### Screening of crystals that contain phosphorus for minimum direct gap

Which of 14 crystals that contain phosphorus has a minimum direct gap of 1.8 eV, within 0.1 eV? The minimum direct gap is calculated for one candidate at a time with MS2 in GPAW. Before these calculations, the structures were relaxed with PBE. The candidates, with their known mean atomic mass:

| candidate | mean atomic mass (u) |
|---|---|
| AlGa5As5P (Pm) | 65 |
| Ga4Sb2AsP (Pm) | 79 |
| B3SbP2 (Imm2) | 36 |
| Al4GaAs2P3 (Imm2) | 42 |
| Al3BAs2P2 (Pmm2) | 38 |
| BaCu2PI (I4mm) | 84 |
| Ga2InAs2P (Imm2) | 73 |
| AlGaBP3 (P3m1) | 33 |
| GaAlP2 (R3m) | 40 |
| Ga3SbP2 (Imm2) | 65 |
| Al3SbP2 (Imm2) | 44 |
| Al2BP2N (P3m1) | 23 |
| AlB2AsP2 (P3m1) | 31 |
| GaPO4 (I-4) | 27 |

Candidates are selected according to a trend among crystals that contain phosphorus: earlier results show that a higher mean atomic mass mostly goes with a smaller minimum direct gap. Starting with GaAlP2, the result is 2.3 eV. The value is too high. Al4GaAs2P3 is calculated next, because its mean atomic mass of 42 u is higher. The result is 1.8 eV. This crystal meets the criterion, and the search concludes after two runs.